**Search for a target band gap among crystals of space group C2/m**

We sought the crystal among 13 crystals of space group C2/m whose band gap is 0.534 eV, within 0.100 eV. The band gap was calculated for one candidate at a time with LDA in SIESTA. Before these calculations, the structures were relaxed with PBEsol, which is a different method. The table below gives the known mean atomic mass for each candidate.

| candidate | mean atomic mass (u) |
|---|---|
| Mn2SeS | 55.23 |
| Hf2V2CN3 | 64.11 |
| ScInO3 | 41.55 |
| Pd5Si3Ge2 | 76.16 |
| Zn2As2O7 | 35.69 |
| Ni5Si3Ge2 | 52.30 |
| Pt5Si3Ge2 | 120.49 |
| Mg2ZnCdO4 | 36.30 |
| Li2GaInO4 | 32.80 |
| CrAuO2 | 70.24 |
| Ba2SrSi6 | 58.98 |
| Zr2ZnAl2Ni | 60.08 |
| YScO3 | 36.37 |

Earlier results for crystals of space group C2/m show that those with a higher mean atomic mass mostly have a smaller band gap. This trend guides the choice of candidates. The first candidate was Li2GaInO4, with a band gap of 2.842 eV. The value was too high. The next candidate, Pd5Si3Ge2, has a higher mean atomic mass of 76.16 u, and it gave 0.000 eV. The last two results define a straight line that reaches the target at a mean atomic mass of about 68.01 u. The nearest remaining candidate, CrAuO2 with 70.24 u, gave 0.507 eV. It is therefore the crystal that was looked for. The search required three runs.